**Density of AlCuAgPt (Pmmm) as a function of biaxial strain in the (001) plane**

The task is to find the biaxial strain in the (001) plane at which the density of AlCuAgPt (Pmmm) reaches 11.267 g/cm³, within 0.020 g/cm³. r2SCAN calculations in VASP provide the answer. The available runs cover -1.6, -0.8, 0, +0.8 and +1.6 % and no settings in between.

We start at 0 % and obtain 11.343 g/cm³.

The current result is too high, and stretching a crystal usually lowers its density. The search therefore tries +1.6 % next and obtains 11.199 g/cm³.

A linear estimate from the last two results points to roughly +0.84 %, so the next run goes to +0.8 %, the closest available setting, and returns 11.269 g/cm³.

That result meets the tolerance, and the search ends after three runs.